Which strain along [1-100] under uniaxial stress puts the density of MoS2 (P6_3/mmc) at 5.103 g/cm³, within 0.006 g/cm³? Calculations with PBE+D3(BJ) in GPAW settle it. Runs are only available at -2, -1, 0, +1 and +2 %.

At -1 % the result is 5.166 g/cm³.
The value is too high, and since stretching a crystal usually lowers its density, the next run uses 0 %. It gives 5.134 g/cm³.
The last two runs, joined by a straight line, put the target near +1.0 %. The closest available, +1 %, gives 5.101 g/cm³.
5.101 g/cm³ at +1 % is close enough to 5.103 g/cm³. That took three runs.